The aim is to find, among 12 crystals that contain cobalt, one whose maximum zone-centre phonon frequency without LO shift is 294.7 cm⁻¹ to within 1.0 cm⁻¹. Each candidate is calculated in turn with EAM, using LAMMPS.

The following table gives the known mean atomic mass of each candidate.

```
candidate	structure	mean atomic mass (u)
Co2NiPd2	R3m	77.88
Fe2Co3Ni3	R-3m	58.07
Fe2CoNi	R-3m	57.33
CoAu3	Cu3Au type	162.46
FeCo2Pd	C2/m	70.03
CoCu3	Cu3Au type	62.39
CoCu2Pt2	R3m	115.24
CoNiPt	P3m1	104.24
Co2NiAg	I4/mmm	71.11
Fe2CoPd	R3m	69.26
AlCoAg2	R-3m	75.41
Fe4CoNi2Pt	P4/mmm	74.35
```

For crystals that contain cobalt, earlier calculations suggest that the mean atomic mass and the maximum zone-centre phonon frequency without LO shift tend to move in opposite directions: a higher mean atomic mass mostly means a lower maximum zone-centre phonon frequency without LO shift. That guides which candidate to try.

1. The first candidate is AlCoAg2, and its maximum zone-centre phonon frequency without LO shift comes out as 261.0 cm⁻¹.
2. Below the target. Fe2CoNi has a lower mean atomic mass, 57.33 u, and gives 294.9 cm⁻¹.

So this is the one, and no further candidates need checking.